For Zn2TeSe (Pm), the mean nearest-neighbour distance is to be brought to 2.4951 Å, within 0.0010 Å, by choosing the biaxial strain in the (001) plane. Calculations with PET-OMat-S+D3(BJ) in UPET at different settings settle the question. Here the available settings are -2.25, -1.5, -0.75 and 0 %, and results exist for no others.

Starting at 0 %, the result is 2.4996 Å. We know that stretching a crystal usually moves its atoms apart. With the value so far too high, this tells us to continue with -1.5 %, and that run yields 2.4839 Å. The linear estimate from the last two runs is about -0.43 %, so the next run is at the nearest available setting, -0.75 %. It gives 2.4921 Å. Although 2.4951 Å falls between the results for the neighbouring settings -0.75 % and 0 %, neither of them comes within the tolerance, so the search ends without a match. Of the two, -0.75 % comes closest with 2.4921 Å, and interpolating linearly between them puts the target near -0.45 %.